### Locating the strain along the line at right angles to a shortest lattice vector under uniaxial stress at which Ga2InTeSe2 (single layer) attains a prescribed minimum direct gap

This section follows a search for the strain along the line at right angles to a shortest lattice vector under uniaxial stress that gives Ga2InTeSe2 (single layer) a minimum direct gap of 1.06 eV, within 0.01 eV, the minimum direct gap being calculated with PBEsol in VASP. The search is confined to the settings 0, +1, +2 and +3 %, since these are the only ones at which a run can be made.

At 0 %, the starting point, the result is 1.18 eV. The search began at an end of the available settings, where the result proved too high. With every remaining option on the opposite side, the natural next step was +1 %, and it produced 1.13 eV.

A straight line through the last two runs reaches the target at about +2.4 %. The nearest available setting is +2 %, which gives 1.07 eV. With this value inside the tolerance, the search comes to an end.